## Searching crystals of space group P-3m1 that contain selenium for a target longitudinal speed of sound

Among 13 crystals of space group P-3m1 that contain selenium, we are looking for a longitudinal speed of sound of 3.47 km/s, within 0.05 km/s, calculating one candidate after another with PBE in VASP. Each candidate's mean atomic mass is known in advance, and the list is below.

```
candidate	mean atomic mass (u)
Ge2PbSe3	98.2
Mg2PbSe3	82.1
CdPb2Te2Se	143.5
Mg2SnSe3	67.4
Cd2SnSe3	96.7
MgCd2Se2S	73.2
Sn3TeSe2	106.9
Cd2PbSe3	111.5
MgPb2Se3	112.6
CdPb2Se3	127.3
Cd3TeSe2	103.8
MgPb2Se2S	104.8
Mg3SeO2	30.6
```

We lean on earlier results for crystals of space group P-3m1 that contain selenium, in which a higher mean atomic mass mostly goes together with a lower longitudinal speed of sound.

We began with CdPb2Te2Se, whose longitudinal speed of sound comes out at 2.97 km/s. Too low. Going to a lower mean atomic mass, we tried CdPb2Se3 (127.3 u) and got 3.20 km/s. A straight line through the last two results puts the target at a mean atomic mass of about 108.3 u. Of the candidates left, Sn3TeSe2 comes closest, with 106.9 u, and it gives 3.71 km/s. A linear estimate from the last two results points to a mean atomic mass near 116.5 u. The nearest remaining candidate is MgPb2Se3 (112.6 u), which gives 3.52 km/s. This is the one we were looking for, found after four runs.